The goal is the biaxial strain in the (110) plane at which LiCl (rock salt) has a band gap of 6.38 eV, to within 0.03 eV. Runs use PBE in Elk 10.4.9. Structures come from an earlier relaxation with PBEsol. Runs are only possible at the settings 0, +1.5, +3 and +4.5 %.

Starting at 0 %, the result is 6.56 eV. +1.5 % is tried next and gives 6.37 eV. It was the only direction left, because the first run used an extreme setting and its value was too high. That is close enough to the target of 6.38 eV, and no further runs are needed. By interpolation, the setting for exactly 6.38 eV is about +1.42 %.